Screening crystals that contain selenium for a target formation energy

Among 14 crystals that contain selenium, one with a formation energy of -0.3694 eV/atom, within 0.0300 eV/atom, was sought. Candidates were calculated one after another with PBE+D3(BJ), using VASP 6.6.1. The volume per atom of each candidate, known from earlier calculations, was as follows.

```
candidate     structure  volume per atom (Å³)
BiSb3Te2Se4         R3m                28.368
TiNb2Se2S4        P-3m1                19.014
VWMo2Se8          P-6m2                19.642
Ta2InBiSe8           P2                24.760
ZrSe2          P4_2/nmc                23.414
ZrW3Se7S           P3m1                20.479
Sn3Se2S4           C2/m                23.696
SiSnSe2S2          P2/m                22.087
W3MoTe2Se3S3         Pm                20.069
VW2MoSe8           P3m1                19.675
InBiTeSe2           R3m                28.348
NbWSe4             Pmmn                20.445
PtSn3Se8           C2/m                24.134
NbMoTe2Se2           Pm                22.865
```

Earlier results for crystals that contain selenium showed that those with a larger volume per atom mostly had a higher formation energy, and this guided the choice of candidates.

First, VWMo2Se8 was taken, giving a formation energy of -0.6511 eV/atom.

Too low. The search moved to a larger volume per atom and chose NbMoTe2Se2, at 22.865 Å³, which gave -0.5101 eV/atom.

To raise the value, Ta2InBiSe8 was calculated next, its volume per atom being 24.760 Å³ and thus larger. The result was -0.5178 eV/atom.

Against expectation, Ta2InBiSe8 moved the result away from the target, showing that the volume per atom did not settle the matter. Since the value fell short of the target, the next candidate was InBiTeSe2, with a larger volume per atom of 28.348 Å³. Its result was -0.3464 eV/atom.

The search ended here, since this was the crystal that had been sought.